The task is to find the pressure that gives Au2S (Pn-3m) a density of 10.20 g/cm³ within 0.03 g/cm³. Each run is a PBEsol calculation in VASP 6.6.1. Calculations can only be done at 0, 1.5, 3 and 6 GPa.

The first run is at 1.5 GPa and gives 10.03 g/cm³.

So far the value is too low. The next setting follows from the fact that pressure raises the density, which points to 3 GPa. Its result is 10.19 g/cm³. That is within the tolerance, so the search stops here.